For 9 crystals that contain oxygen, the mean nearest-neighbour distance is not yet known. The crystal that reaches 2.007 Å, within 0.010 Å, is located by calculating the candidates successively with PBE+D4+U in VASP 6.6.1. Each candidate is listed below with its mean atomic mass, a quantity already known:

| candidate | structure | mean atomic mass (u) |
|---|---|---|
| MgAlInO4 | R3m | 32.87 |
| AlInCdO4 | R3m | 45.46 |
| AuBiO2 | P4mm | 109.49 |
| InBiO2 | P4mm | 88.95 |
| ZnAlInO4 | R3m | 38.74 |
| ZnO | zinc blende | 40.69 |
| HgBiO2 | P4mm | 110.39 |
| CuBiO2 | P4mm | 76.13 |
| AgBiO2 | P4mm | 87.21 |

For crystals that contain oxygen, previous results indicate that the mean nearest-neighbour distance is mostly larger where the mean atomic mass is higher. The choice of the next candidate is based on this trend. For AuBiO2, the first candidate, the calculation yields 2.311 Å. A lower mean atomic mass is called for, as the last value was too high. For AlInCdO4, with a mean atomic mass of 45.46 u, the calculation gives 2.004 Å. Since this result is within the tolerance, the crystal in question is the one looked for.